Finding the biaxial strain in its plane at which BiSb3Te6 (single layer) reaches a target mean nearest-neighbour distance

In this protocol the biaxial strain in its plane is varied until the mean nearest-neighbour distance of BiSb3Te6 (single layer), calculated with PET-OMat-S in UPET, matches 3.0540 Å within 0.0009 Å. The setup permits computations at 0, +1, +2 and +3 %, and no further settings are included in the series.

We begin at 0 %, where the calculation yields 3.0470 Å. As the current result is too low and stretching a crystal usually moves its atoms apart, the search continues on the side this indicates, with +1 %. That run gives 3.0541 Å. Since this falls inside the tolerance, the search ends, after two runs in total. If the runs are interpolated, the setting at which the value is exactly 3.0540 Å comes to about +0.99 %.